Searching crystals of space group C222 that contain sulfur for a given band gap

Here the goal is a band gap of 0.97 eV, to within 0.04 eV, among 8 crystals of space group C222 that contain sulfur. I did the calculations one by one with PBE in VASP 6.6.1.

From earlier calculations I already had the formation energy of each candidate:

```
candidate   formation energy (eV/atom)
Hg6Te4SeS                       −0.150
Mn2SeS                          −0.565
Zn6Te4SeS                       −0.528
In3Ge2BiS8                      −0.288
Cd6Te4SeS                       −0.496
Zr2HfGeS8                       −1.059
Ti8SeC2S                        −0.497
HfTi2SnS8                       −0.947
```

In earlier results for crystals of space group C222 that contain sulfur, the ones with a higher formation energy mostly had a smaller band gap, which is what I used here.

1. For Mn2SeS, my first candidate, the band gap is 1.12 eV.
2. This is too high, so a crystal with a higher formation energy is next: Cd6Te4SeS, with −0.496 eV/atom. It gives 0.47 eV.
3. Fitting a straight line to the last two results, the target should be at a formation energy of roughly −0.549 eV/atom. The closest remaining candidate is Zn6Te4SeS (−0.528 eV/atom), which gives 0.95 eV.

So this crystal is the answer, after three runs.